We look for the share of Pt replaced by Ru at which the volume per atom of Pt (fcc) reaches 14.6 Å³, within 0.1 Å³, and answer this with PET-OMat-S calculations in UPET. We restrict the search to 0, 25, 50, 75 and 100 %, since the setup allows runs at these settings only.

We start at 75 % and get 14.2 Å³. We are below the target, but one result cannot show the direction. A second run at 100 % gives 13.8 Å³. A straight line through the last two runs reaches the target at about 50 %. The nearest available setting is 50 %, and it gives 14.6 Å³. The value is close enough to 14.6 Å³, so no further runs follow.